For Ti3NbSi8 (Amm2), which share of Si replaced by As gives a lattice parameter a of 7.179 Å? A result within 0.002 Å counts. We find out with MACE-MPA-0 in MACE 0.3.16. The calculations can be done at 0, 3.12, 6.25 and 12.5 %. No other settings are available.

Our first setting is 3.12 %. It gives 7.151 Å.
Too low. We do not yet know which way the setting should move. A second run at 12.5 % gives 7.178 Å.
Good, that is within the tolerance. No more runs are needed.